Screening crystals that contain copper for a target extinction coefficient at 193 nm

This brief records a search among 11 crystals that contain copper for an extinction coefficient at 193 nm of 1.460 (tolerance 0.050). Each candidate is calculated in turn with VASP at the PBEsol level.

Values of the minimum direct gap, known from earlier calculations, are listed for all candidates below.

```
candidate    structure  minimum direct gap (eV)
Cu2SiSe3            Cc                    0.310
MgCuAgSiSe4        I-4                    0.666
ZnCu2SiSe4       I-42m                    0.382
CuBSe2           I-42d                    1.356
ZrZnCu2Se4       I-42m                    0.781
AlCuSe2       P6_3/mmc                    1.130
ScCuS2           P-4m2                    1.766
CdCu2SiTe4       I-42m                    0.386
ScCuS2           I-42d                    1.334
CuCNO           P6_3mc                    1.384
CuSeCN          P6_3mc                    1.822
```

Among crystals that contain copper, a larger minimum direct gap has in earlier results mostly gone together with a lower extinction coefficient at 193 nm. The search makes use of this tendency.

Calculation begins with MgCuAgSiSe4, which gives 2.011.

The value lies above the target. Moving to a larger minimum direct gap, the next choice is CuBSe2 (minimum direct gap: 1.356 eV), with the result 2.114.

For CuBSe2, the result departs from the target despite the trend, which indicates that factors other than minimum direct gap play a part. The search goes on. Being too high, the last result points to a larger minimum direct gap. CuSeCN, with 1.822 eV, is calculated next and gives 0.897.

From the last two results, a straight line indicates a minimum direct gap of roughly 1.606 eV. ScCuS2 (P-4m2), whose minimum direct gap of 1.766 eV is nearest among those left, gives 1.476.

Since the value is sufficiently close to the target of 1.460, this is the crystal that was being looked for. The search required four runs.